For ZrTiO4 (Cmmm), the aim is to find the biaxial strain in the (001) plane at which the minimum direct gap comes to 3.85 eV, within 0.01 eV, using HSE06 calculations in VASP. All calculations start from structures relaxed earlier with PBE. Only the settings -2, -1, 0, +1 and +2 % were available for the runs.

A first run is made at 0 % and gives 3.78 eV. This is too low, and a single run does not show which way to go, so a second run is made at -1 %. It gives 3.81 eV. A straight line through the last two runs reaches the target at about -2.3 %. The nearest available setting is -2 %, and it gives 3.85 eV. Since this result is close enough to the target of 3.85 eV, the search ends.